Finding the pressure that gives ZrHfSiO6 (P2) the wanted lattice parameter b

At what pressure does the lattice parameter b of ZrHfSiO6 (P2) come to 6.3585 Å, to within 0.0020 Å? I looked for it with PBEsol, run in SIESTA 5.4.2. The settings available to me are 0, 0.5, 1, 1.5 and 2 GPa, and nothing in between.

At 0.5 GPa, the first result is 6.3735 Å. The current value is too high. The relevant fact here is that pressure usually shortens the lattice parameters. Following it, the next setting is 1.5 GPa. That run gives 6.3574 Å. That is close enough to the target of 6.3585 Å, and I stopped there. By interpolation between the runs, 6.3585 Å falls at about 1.432 GPa.